# Mg2SiSnN4 (I-4): biaxial strain in the (001) plane for a specified effective hole mass

This search finds the biaxial strain in the (001) plane for which Mg2SiSnN4 (I-4) reaches an effective hole mass of 1.119 mₑ, with a tolerance of 0.010 mₑ. Runs use PBEsol in VASP. The answer must come from runs at -3, -2, -1 and 0 %, since these are the only settings that can be computed.

Starting at 0 % gives 1.062 mₑ. The opening run at the end of the available range fell short of the target. With one side excluded, -2 % is tried next. It gives 1.186 mₑ. A linear estimate from the last two runs puts the target at about -0.9 %. The run at -1 %, the closest setting, gives 1.116 mₑ. That meets the target within the tolerance. The search stops here after three runs.